We want to find the biaxial strain in the (100) plane at which the volume per atom of Hf2TiNbN4 (Pmmm) comes to 10.889 Å³, to within 0.030 Å³, and use PET-OMat-S calculations in UPET for this purpose. The calculations can only be run at the following settings: -2, -1, 0, +1 and +2 %.

The search begins at -2 %, where the value is 10.787 Å³. As stretching a crystal usually gives it more volume, and the present value is too low, the search moves towards -1 %. With this setting we obtain 10.910 Å³. This agrees with the target within the tolerance, which concludes the search. If we interpolate between the runs, the value 10.889 Å³ itself is reached at roughly -1.17 %.